Identification of a crystal with a specified ionisation energy among films that contain selenium

The aim is to identify which of 12 films that contain selenium has an ionisation energy of 4.58 eV, within 0.04 eV. The ionisation energy is calculated for one candidate at a time with PBE in VASP. Earlier calculations provide the mean nearest-neighbour distance for every candidate, as shown below.

```
candidate,crystal structure,film,mean nearest-neighbour distance (Å)
GeSn2Te2Se(11-20),P3m1,8.7 Å,2.80
Zn5Se4S(11-20),R3m,8.0 Å,2.39
ZrSeS(110),Imma,8.0 Å,2.54
InCuSe2(11-20),R3m,6.2 Å,2.45
ZnCdHgSe3(11-20),P3m1,4.3 Å,2.51
MgPb2Te2Se(110),I4mm,6.3 Å,2.85
MgZnSeS(11-20),P3m1,4.0 Å,2.34
SnSe2(001),Fd-3m,8.3 Å,2.68
Na3PSe4(001),P-42_1c,11.2 Å,2.52
ZnSe(10-10),wurtzite,7.0 Å,2.41
TlSe(101),I4/mcm,5.4 Å,2.83
HgSe(110),zinc blende,8.9 Å,2.63
```

Earlier results for films that contain selenium show that those with a larger mean nearest-neighbour distance mostly have a lower ionisation energy. This is used to guide the choice of candidates. A first calculation for ZrSeS(110) gave an ionisation energy of 5.62 eV. As the last result is too high, MgPb2Te2Se(110), with a larger mean nearest-neighbour distance (2.85 Å), was calculated next and gave 4.59 eV. This is within the tolerance of the target, so this crystal is the one sought, and the search was ended after two runs.